I search for the biaxial strain in the (0001) plane that brings the density of Al3Ga4P7 (R3m) to 3.306 g/cm³ ± 0.010 g/cm³, calculating with PBE in Quantum ESPRESSO. I can run calculations only at the following settings: -1, 0, +1 and +2 %.

The first run, at 0 %, gives 3.279 g/cm³. My current result is too low, and stretching a crystal usually lowers its density. I therefore chose -1 % and obtained 3.330 g/cm³. I stop here without a hit. The target, 3.306 g/cm³, falls between the results for the adjacent settings -1 % and 0 %, and neither result is close enough. I record -1 % as the closest, with 3.330 g/cm³, and a linear estimate of about -0.5 % for the point where 3.306 g/cm³ would be reached.